## Transverse strain of Ti (hcp) as a function of strain along [11-20] under uniaxial stress

Below, the strain along [11-20] under uniaxial stress is varied for Ti (hcp) until its transverse strain lies within 0.03 % of 0.30 %. The calculations were done in the unnamed plane-wave code with r2SCAN. Keep in mind that runs exist for -1, -0.5, +0.5 and +1 % only.

Starting at +0.5 %, we obtain -0.15 %.

We know that a crystal that is stretched in one direction usually shrinks across it. With the value too low, the next run uses -1 % and gives 0.30 %. Since this is within the tolerance, the search is complete.